## Looking through crystals of space group R3m for a wanted transverse speed of sound

Which of 8 crystals of space group R3m has a transverse speed of sound of 2.253 km/s, within 0.080 km/s? The transverse speed of sound is calculated with PET-OMat-S in UPET 0.3.1, one candidate at a time.

From previous calculations, the volume per atom of each candidate is as follows.

```
candidate    volume per atom (Å³)
Be2Cd5S7                   22.667
GeSnTeSe                   28.486
AlCoPt2                    14.156
GaIn2AuSb4                 33.132
TaAlSiC                    13.406
Ga7Sb4P3                   25.977
HfWCN                      11.205
Cs2MoBr3Cl3                35.665
```

Guide for the search: among crystals of space group R3m, the volume per atom and the transverse speed of sound have mostly moved in opposite directions in earlier results, a larger volume per atom going with a lower transverse speed of sound.

For HfWCN, taken first, the calculated transverse speed of sound is 3.260 km/s. The value is too high, so the next pick has a larger volume per atom. Be2Cd5S7, with 22.667 Å³, gives 2.028 km/s. The value is too low, so the next pick has a smaller volume per atom. AlCoPt2, with 14.156 Å³, gives 2.300 km/s. This is the crystal sought (target 2.253 km/s). Search stopped after three runs.